We have 13 films with (11-20) faces. We want one with an ionisation energy of 5.38 eV, give or take 0.10 eV. Each candidate is calculated separately with PBE in CP2K. The atoms were not relaxed in these runs. That step had been done before, with r2SCAN. First, the known values. Earlier calculations give each candidate's band gap, as listed here.

```json
[
  {"candidate": "Y2ScAlO6(11-20)", "crystal structure": "P-6m2", "film": "7.1 Å", "band gap (eV)": 3.221},
  {"candidate": "CdPbSeS(11-20)", "crystal structure": "P3m1", "film": "8.1 Å", "band gap (eV)": 1.451},
  {"candidate": "Hg5Te2S3(11-20)", "crystal structure": "R3m", "film": "4.4 Å", "band gap (eV)": 1.601},
  {"candidate": "Si3Ge2Sn(11-20)", "crystal structure": "P3m1", "film": "4.0 Å, H-capped", "band gap (eV)": 2.064},
  {"candidate": "In2AsP(11-20)", "crystal structure": "R3m", "film": "8.5 Å", "band gap (eV)": 1.087},
  {"candidate": "Rb2PtC2(11-20)", "crystal structure": "P-3m1", "film": "11.0 Å", "band gap (eV)": 0.680},
  {"candidate": "MgZnSe2(11-20)", "crystal structure": "P3m1", "film": "10.4 Å", "band gap (eV)": 2.291},
  {"candidate": "GaInSb2(11-20)", "crystal structure": "R3m", "film": "6.8 Å", "band gap (eV)": 0.153},
  {"candidate": "Al3SbAs2(11-20)", "crystal structure": "P3m1", "film": "8.3 Å", "band gap (eV)": 0.987},
  {"candidate": "Al3AsPN(11-20)", "crystal structure": "P3m1", "film": "7.3 Å", "band gap (eV)": 1.365},
  {"candidate": "KSrCO3F(11-20)", "crystal structure": "P-6m2", "film": "5.2 Å", "band gap (eV)": 3.461},
  {"candidate": "Rb2PdC2(11-20)", "crystal structure": "P-3m1", "film": "5.3 Å", "band gap (eV)": 0.875},
  {"candidate": "Si2GeSn(11-20)", "crystal structure": "P3m1", "film": "6.2 Å, H-capped", "band gap (eV)": 2.061}
]
```

We can lean on earlier results for films with (11-20) faces. In those, the ionisation energy is mostly higher where the band gap is larger. So we pick candidates with that in mind. First up is In2AsP(11-20), which gives 5.12 eV. The result is too low, so the next band gap should be larger. Al3AsPN(11-20) has 1.365 eV. It gives 5.37 eV. That is close enough to the target. This crystal is the one, and it took two runs to find.